Which of 10 crystals that contain nitrogen has a band gap of 2.232 eV, within 0.090 eV? The band gap is calculated with rev-vdW-DF2 in CP2K, one candidate at a time. The structures used here had earlier been relaxed with PBE.

Each candidate comes with a known mean atomic mass:

| candidate | structure | mean atomic mass (u) |
|---|---|---|
| YScInN3 | P-3m1 | 48.45 |
| SiGe5N8 | Pm | 35.95 |
| ZrHfTiN3 | P3m1 | 59.93 |
| Hf2Ti2CN | Pm | 79.79 |
| Ga2InN3 | R3 | 49.38 |
| Ti2Nb2CN | Pm | 51.26 |
| Al2InN3 | Immm | 35.13 |
| Ga4BiN3 | P-4m2 | 66.24 |
| TaW2N3 | P-6m2 | 98.44 |
| Sc2InN3 | Immm | 41.13 |

Among crystals that contain nitrogen, a higher mean atomic mass mostly goes with a smaller band gap, according to earlier results. The choice of candidate follows this.

The first candidate is TaW2N3, and its band gap comes out as 0.000 eV.

The result is too low. Next is Ga2InN3, whose mean atomic mass is lower at 49.38 u, and it gives 0.609 eV.

That is too low, so a crystal with a lower mean atomic mass comes next: Al2InN3, with 35.13 u. It gives 2.306 eV.

This crystal meets the target within the tolerance, which ends the search.